**Search of crystals that contain barium for a given formation energy**

Search across 11 crystals that contain barium. Target formation energy: -0.43 eV/atom ± 0.10 eV/atom. Each candidate is run with MACE-MPA-0 in MACE 0.3.16.

For each candidate, volume per atom is already known from earlier calculations:

| candidate | structure | volume per atom (Å³) |
|---|---|---|
| Ba3CaZn2N4 | Amm2 | 21.575 |
| BaSr2Ti3O9 | P-3m1 | 12.550 |
| BaCu2Se2 | I4/mmm | 22.365 |
| BaGeH2O4 | I-42d | 13.230 |
| BaLiBi | P-6m2 | 34.608 |
| Ba2CaHf3O9 | P4/mmm | 14.504 |
| Ba2NbBiO6 | Amm2 | 17.291 |
| BaPbO3 | cubic perovskite | 16.478 |
| BaCa2Sn3O9 | P4/mmm | 13.847 |
| BaSrHfGeO6 | F-43m | 13.069 |
| BaHfGe | P4/nmm | 34.880 |

For crystals that contain barium, a larger volume per atom has mostly gone with a higher formation energy in earlier results. That trend steers the selection.

BaLiBi is run first and gives -0.79 eV/atom. The result is below target, so BaHfGe, with a larger volume per atom of 34.880 Å³, is next. It gives -0.44 eV/atom. This crystal is the one the search was looking for.